Using PBEsol in VASP 6.6.1, we calculate the formation energy of 12 crystals of four elements one at a time until one comes to −2.37 eV/atom, within 0.09 eV/atom.

For every candidate we already know the mean atomic mass, given in the following table.

| candidate | structure | mean atomic mass (u) |
|---|---|---|
| CrCdTeS | P3m1 | 81.0 |
| CoPd3SiGe3 | Pm | 78.0 |
| Zn2Be3Cd2Te7 | R3m | 91.1 |
| Al2InSbN2 | Imm2 | 53.1 |
| Li3Ag3BrCl5 | P3m1 | 50.1 |
| ZrTiGe2O8 | Pmm2 | 34.4 |
| Mg3Hg2Se3S2 | R3m | 77.5 |
| NaZr2BiO6 | P4mm | 51.0 |
| Ga2In2AsN3 | R3m | 60.8 |
| CsGeI2Br | Pmm2 | 107.8 |
| Mg2ZnCd4Se7 | R3m | 79.7 |
| Sr3LiRuO6 | R-3c | 42.4 |

Previous results for crystals of four elements point to a simple trend, in which those with a higher mean atomic mass mostly also have a higher formation energy. The choice of candidates follows this trend. For the first candidate, Li3Ag3BrCl5, the calculation gives −1.13 eV/atom. To bring the result down, we choose ZrTiGe2O8, whose mean atomic mass is lower at 34.4 u. The calculation gives −2.36 eV/atom. With this result inside the tolerance, the search has found its crystal after two runs.